**Screening crystals of space group Cm that contain nitrogen for a target formation energy**

The search covers 13 crystals of space group Cm that contain nitrogen, with the goal of a formation energy of -1.840 eV/atom within 0.050 eV/atom. One candidate at a time is calculated with PET-MAD-S 1.6+D3(BJ), run in UPET 0.3.1. The following table lists the candidates together with their known mean atomic mass.

```
candidate,mean atomic mass (u)
Ga3In3Sb2N4,71.10
Sc4AlGa2InN8,35.82
Sc3AlIn2N6,39.63
GaB2AsN2,32.38
AlGaIn2N4,47.80
Sc2GaIn3N6,49.01
InAlN2,42.45
AsPN2Cl4,34.46
YGaIn2N4,55.54
Al2GaIn3N6,46.02
Sc2Al3GaN6,27.05
ScAlN2,24.99
Sc4AlGaIn2N8,38.64
```

In earlier results for crystals of space group Cm that contain nitrogen, candidates with a higher mean atomic mass have mostly had a higher formation energy. This is used here to narrow the choice.

The first candidate is GaB2AsN2, and its formation energy comes out as -0.268 eV/atom. The result lies above the target, so the next choice is ScAlN2, with a lower mean atomic mass of 24.99 u. This gives -1.860 eV/atom. Its result matches the target of -1.840 eV/atom within the tolerance, so the search stops after two runs with this crystal.